# Matching a wanted formation energy among crystals of space group Cm that contain phosphorus

I had 10 crystals of space group Cm that contain phosphorus and wanted one with a formation energy of -0.15 eV/atom, give or take 0.01 eV/atom. Using PBE in Quantum ESPRESSO, I calculated the formation energy for one candidate after another. Each candidate's mean atomic mass was available before the search:

| candidate | mean atomic mass (u) |
|---|---|
| Al2Ga2PN3 | 33.3 |
| Ga3In3As2P4 | 68.9 |
| Ga5AsP3N | 53.0 |
| Ga3In3Sb5P | 99.5 |
| Ga7InAs7P | 72.4 |
| In6SbAsP4 | 84.1 |
| Ga6In2SbAsP6 | 64.4 |
| AlGa4Sb2As2P | 73.0 |
| Ga5AsP2N2 | 51.3 |
| AlIn5P6 | 65.6 |

For crystals of space group Cm that contain phosphorus, earlier results show a clear tendency: a higher mean atomic mass mostly comes with a higher formation energy. I let this guide the choice. The search opens with Ga5AsP3N, whose formation energy turns out to be -0.31 eV/atom. That is too low, so next comes a crystal with a higher mean atomic mass: In6SbAsP4, with 84.1 u. It gives -0.19 eV/atom. By a straight line through the last two points, the target should lie at a mean atomic mass near 94.5 u. I chose Ga3In3Sb5P (99.5 u) and got -0.15 eV/atom. That meets the target of -0.15 eV/atom, so this crystal is the one.